The biaxial strain in the (001) plane at which CsPbCl3 (cubic perovskite) attains a prescribed mean nearest-neighbour distance

The mean nearest-neighbour distance of CsPbCl3 (cubic perovskite) is to be brought to 3.074 Å, within 0.002 Å, by choosing the biaxial strain in the (001) plane. Calculations use r2SCAN in GPAW. Only the settings -1, -0.5, 0, +0.5 and +1 % are available for calculation.

Run 1 is at 0 % and gives 3.065 Å. The search has so far given a value that is too low. We used the fact that stretching a crystal usually moves its atoms apart to choose the next setting. That setting is +1 %. The result is 3.075 Å. The target is met within the tolerance. The search ends with this run.